I ask at which share of F replaced by H the Young's modulus of CsF (rock salt) reaches 23.7 GPa, within 0.5 GPa, and answer this with PBEsol calculations in VASP. The settings available to me were 0, 25, 50, 75 and 100 %, and I have no results in between.

I begin at 75 %, where I find 21.2 GPa. The value lies below the target. With only one point I cannot tell the direction, so I try 25 % next and obtain 26.5 GPa. The last two runs, joined by a straight line, put the target at roughly 51 %. At 50 %, the nearest available setting, I find 24.0 GPa. This matches the target of 23.7 GPa within the tolerance, so I stopped the search after three runs.

For completeness, I list every run in the sequence in which it was carried out.

| share replaced (%) | Young's modulus (GPa) |
|---|---|
| 75 | 21.2 |
| 25 | 26.5 |
| 50 | 24.0 |